**Worked exercise: setting the density of Zr2NbN3 (P-3m1) through the biaxial strain in the (0001) plane**

We wanted to find the biaxial strain in the (0001) plane at which the density of Zr2NbN3 (P-3m1) came to 7.66 g/cm³, within 0.02 g/cm³, and answered this with PBEsol calculations in VASP. The available settings were -2, -1, 0, +1 and +2 %, and no calculations were made between or beyond them.

At 0 %, the first calculation gave 7.75 g/cm³. At this stage the value was too high. It is known that stretching a crystal usually lowers its density. The search therefore continued with +2 %, and the result was 7.58 g/cm³.

From the last two runs, a linear estimate put the target at about +1.1 %. The nearest setting we could use was +1 %. It gave 7.66 g/cm³. With the result inside the tolerance around the target of 7.66 g/cm³, the search finished after three runs.